Target density of SnO2 (Pbcn): determination of the share of Sn replaced by Hf

Target: a density of 9.3 g/cm³ for SnO2 (Pbcn), within 0.1 g/cm³, set by share of Sn replaced by Hf. Runs use MACE-MPA-0 in MACE 0.3.16. Calculations are available only at 0, 25, 50, 75 and 100 %.

The first run, at 50 %, gives 8.1 g/cm³. Too low, with no direction known from one run. A second run at 0 % gives 6.8 g/cm³. The last two runs, joined by a straight line, reach the target at about 96 %. The run at 100 %, the nearest setting, yields 9.4 g/cm³. This meets the target within the tolerance, and no further runs are needed.